## Looking through crystals with the antifluorite structure for a given Fermi velocity

Which of these 14 crystals with the antifluorite structure has a Fermi velocity of 14.42 ×10⁵ m/s, within 0.30 ×10⁵ m/s? We find out by running HSE06 in the unnamed plane-wave code on one candidate at a time.

The table below collects the mean nearest-neighbour distance of each candidate, as earlier calculations give it.

```
candidate  mean nearest-neighbour distance (Å)
In2Pd                                    2.772
Zn2Si                                    2.558
In2Rh                                    2.736
Cd2Si                                    2.789
Cd2Pt                                    2.775
Al2Co                                    2.421
Hg2C                                     2.590
In2Au                                    2.853
In2Pt                                    2.773
In2Ag                                    2.884
Zn2Sn                                    2.777
Zn2Ge                                    2.608
Cu2O                                     2.218
Sn2C                                     2.725
```

We lean on a trend from earlier results. In crystals with the antifluorite structure, the ones with a larger mean nearest-neighbour distance mostly show a higher Fermi velocity, and that tells us where to look.

The first candidate is Al2Co, which gives 7.43 ×10⁵ m/s. Since we're below the target, we try In2Pt, with its larger mean nearest-neighbour distance of 2.773 Å. It gives 13.23 ×10⁵ m/s. Fitting a straight line to the last two results, we land at a mean nearest-neighbour distance of roughly 2.845 Å. Among those left, In2Au is closest with 2.853 Å, and it gives 13.66 ×10⁵ m/s. The result is below the target, so we go for a larger mean nearest-neighbour distance. With In2Ag, at 2.884 Å, we get 14.59 ×10⁵ m/s. That matches what we want, so this crystal is our answer.